Finding the biaxial strain in the (10-10) plane that gives MgZnO2 (R3m) a chosen minimum direct gap

The biaxial strain in the (10-10) plane is varied until the minimum direct gap of MgZnO2 (R3m) comes to 4.087 eV, within 0.004 eV. The runs use PBE0@PBE in GPAW. Relaxation of the structures was done earlier, using PBE. Only -2, -1, 0, +1 and +2 % are possible as settings for the runs.

Starting at -2 %, the calculation gives 4.097 eV. An end setting was tried first, and the value it gave lies above the target. The remaining candidates are therefore all on one side. -1 % is next and yields 4.095 eV. A straight line through the last two points crosses the target at about +3.0 %. Of the available settings, +2 % is nearest. It gives 3.923 eV. The target is enclosed by the runs at -1 % and +2 %. The next run, at +1 %, lies between them and gives 4.006 eV. A straight line through the last two runs reaches the target at about 0.0 %. The nearest available setting is 0 %, which gives 4.086 eV. This result is close enough to the target, so no further run is needed.